Selecting a crystal from crystals of space group P4/mmm that contain ruthenium by its transverse speed of sound

We search 10 crystals of space group P4/mmm that contain ruthenium for a crystal with a transverse speed of sound of 2.38 km/s, accepting deviations up to 0.04 km/s. Each candidate is calculated separately with PBEsol in the unnamed plane-wave code.

Values of the mean nearest-neighbour distance from earlier calculations are available for all candidates and are listed below.

\begin{tabular}{lr}
\hline
candidate & mean nearest-neighbour distance (Å) \\
\hline
TaNb2Ru3 & 2.70 \\
Co2RuMo & 2.56 \\
AlGaRu2 & 2.58 \\
Al5RuW2 & 2.68 \\
Ti2TaRu3 & 2.65 \\
RhRu & 2.66 \\
NbRu3Si2 & 2.53 \\
CoRu & 2.55 \\
Al2CoRu & 2.51 \\
IrRu & 2.68 \\
\hline
\end{tabular}

The choice of candidate follows a trend seen in earlier results for crystals of space group P4/mmm that contain ruthenium: where the mean nearest-neighbour distance is larger, the transverse speed of sound is mostly lower. The calculation for Co2RuMo, the first candidate, yields 3.94 km/s. This is too high, so the next candidate should have a larger mean nearest-neighbour distance. We choose Al5RuW2, whose mean nearest-neighbour distance is 2.68 Å, and obtain 3.00 km/s. To bring the value down toward the target, a crystal with a larger mean nearest-neighbour distance is chosen next: TaNb2Ru3, at 2.70 Å, which gives 2.37 km/s. Since the value falls inside the tolerance, the search ends here with this crystal as the one sought.